Question: which of 11 films that contain yttrium has a density of states near the Fermi level of 3.340 states/eV per atom, within 0.020 states/eV per atom? Method: PBEsol in the unnamed plane-wave code, one candidate per run. Earlier calculations give the mean nearest-neighbour distance of each candidate. They are listed below.

```
candidate,crystal structure,film,mean nearest-neighbour distance (Å)
Y4Ni3Si(001),–,"11 Å, Si at the surface",2.59
Y5Sc10Au3Te12(001),–,"9 Å, Sc at the surface",2.84
Y2Sc4Pt9Si6(010),–,"13 Å, Y at the surface",2.52
YSe(001),rock salt,17.1 Å,2.78
Y2BiO2(101),I4/mmm,7.4 Å,2.37
YCuAuSi2(100),–,"8 Å, Au at the surface",2.46
Y2Mn2AlSb(010),Amm2,7.9 Å,2.62
Y5AuTe4(001),–,"9 Å, Y at the surface",2.92
Y3Ga3Ni2Pt4(10-10),–,"11 Å, Ni at the surface",2.58
PrY2(0001),–,"8 Å, Y at the surface",3.11
YNbN2(11-20),P6_3/mmc,6.3 Å,2.11
```

Among films that contain yttrium, those with a larger mean nearest-neighbour distance mostly have a higher density of states near the Fermi level. The search uses this as a guide.

1. The first run is for Y2Sc4Pt9Si6(010). Its density of states near the Fermi level is 0.410 states/eV per atom.
2. Too low. PrY2(0001) is chosen next for its larger mean nearest-neighbour distance of 3.11 Å. The result is 3.335 states/eV per atom.

This crystal is the match. The search took two runs.